# Screening of crystals of space group Cmcm for a target mean nearest-neighbour distance

Among 12 crystals of space group Cmcm, the one with a mean nearest-neighbour distance of 1.8635 Å, within 0.0500 Å, is sought. The mean nearest-neighbour distance is calculated for one candidate at a time with PBEsol in Quantum ESPRESSO. The mean atomic mass of each candidate is already known and is listed in the following table.

| candidate | mean atomic mass (u) |
|---|---|
| Al2Co | 37.63 |
| CrB | 31.40 |
| AlMoB | 44.58 |
| La3ReO8 | 60.91 |
| InPO4 | 34.96 |
| TaCuO3 | 58.50 |
| PbTe | 167.40 |
| InSb | 118.29 |
| NaSbO3 | 38.55 |
| CdSO4 | 34.74 |
| FeTe | 91.72 |
| Li2SO4 | 15.71 |

In earlier results for crystals of space group Cmcm, the mean atomic mass and the mean nearest-neighbour distance mostly increase together. This relation, limited to crystals of space group Cmcm, served as a guide in the search.

The calculation for PbTe, chosen as the first candidate, gives 3.2347 Å.

A crystal with a lower mean atomic mass is required because the result lies above the target. TaCuO3, with a mean atomic mass of 58.50 u, is calculated next and gives 1.8961 Å.

This is within the tolerance of the target, 1.8635 Å, and this crystal is therefore identified as the one sought. The search ended after two runs.